A minimum direct gap of 2.1 eV, to within 0.1 eV, is the aim of a search among 13 crystals that contain indium. Candidates are calculated one at a time with HSE06@PBE in GPAW 26.7.0. Prior to these calculations, the structures had been relaxed with PBE.

Each candidate is listed below with its mean atomic mass, known in advance.

```
candidate            mean atomic mass (u)
MgZnIn4O8 (F-43m)                   48.35
InAlN2 (R3m)                        42.45
CaLiInF6 (P-31c)                    30.65
AlGaIn2O6 (P-6m2)                   42.23
HfInN2F (P-6m2)                     68.06
In2S3 (Cc)                          65.16
CaIn2Se4 (I-42m)                    83.66
LiInO2 (P-6m2)                      38.44
GaInO3 (P6_3/mmc)                   46.51
AlGa4InN6 (Cm)                      42.06
Zn2In2O5 (P6_3/mmc)                 48.93
Ba2In2O5 (Ima2)                     64.92
Y3AlGa3InN8 (Pm)                    45.61
```

Among crystals that contain indium, a smaller minimum direct gap is mostly seen where the mean atomic mass is higher, according to earlier results. This guides the selection.

1. The search starts with In2S3, giving 1.9 eV.
2. Too low a value is obtained, so the search moves to a lower mean atomic mass. For Ba2In2O5, with 64.92 u, the result is 2.1 eV.

The target is met by this crystal, so no further candidates are examined.